The aim is to find the pressure at which the mean nearest-neighbour distance of Sn (bcc) reaches 3.2000 Å, to within 0.0040 Å. This is answered with SCAN calculations in VASP. Calculations can be run only at the following settings: 0, 1.5, 3 and 4.5 GPa.

At 0 GPa, the starting point, the result is 3.2576 Å. It is known that pressure usually brings the atoms closer together. With the present value too high, the search therefore moves to 3 GPa, which returns 3.2026 Å. This falls within tolerance, so the search is complete after two runs.